The question for MnSiN2 (P3m1) is at which strain along [001] under uniaxial stress its volume per atom reaches 9.65 Å³, within 0.02 Å³. We answer it with SevenNet-0+D3(BJ) calculations in SevenNet. The calculations can only be run at the following settings: -4.5, -3, -1.5 and 0 %.

The first run, at 0 %, gives 10.02 Å³. Our current result is too high. We know from physics that stretching a crystal usually gives it more volume. This points to −3 % as the next setting, and the calculation gives 9.84 Å³. The change was in the right direction, yet too small. Going further, to −4.5 %, gives 9.65 Å³. With this value inside the tolerance, the search is complete after three runs.